# Finding the strain along [100] under uniaxial stress that gives Si3GeO8 (P2/m) a target minimum direct gap

The goal is the strain along [100] under uniaxial stress that brings the minimum direct gap of Si3GeO8 (P2/m) to 4.30 eV, within 0.01 eV. We calculate with r2SCAN+D3(BJ) in VASP 6.6.1. Before these calculations, we relax all crystal structures with PBE. A run is possible at -3.6, -2.4, -1.2 and 0 %, and at no setting in between or beyond.

A first run at −1.2 % returns 4.22 eV. Since the value is too low and one run gives no direction, the next run goes to −2.4 %. It returns 4.30 eV. The result is close enough to the target, and no further run is needed.